## Maximum atomic spin moment of FeSe (Cmme) and the biaxial strain in the (001) plane required for a given value

Which biaxial strain in the (001) plane gives FeSe (Cmme) a maximum atomic spin moment of 1.811 μB, to a tolerance of 0.010 μB? Runs with LDA in SIESTA settle the question. The geometries were taken from an earlier relaxation with rVV10. The available runs are limited to the settings -1.5, -0.75, 0, +0.75 and +1.5 %.

The search begins at 0 %, which gives 1.887 μB. Since the result is too high and its trend with the setting is not yet known, a further run follows at -1.5 %, with 1.752 μB.

A straight line through the last two runs reaches the target at about -0.84 %. The nearest available setting, -0.75 %, gives 1.817 μB. That result lies within the tolerance, and the search is complete.